At what share of Te replaced by S does the Debye temperature of ZnHg2Te3 (Imm2) reach 176.44 K, to within 2.00 K? Calculations with PET-MAD-S 1.6 in UPET 0.3.1 answer the question. The calculations can only be run at a fixed set of settings, however: 0, 33.3, 66.7 and 100 %.

A first calculation at 0 % comes out at 155.56 K. The search began at an extreme setting, and the result came out too low. That leaves settings on one side only. Trying 66.7 % next gives 177.37 K. The result is within the tolerance, so the search finishes after two runs.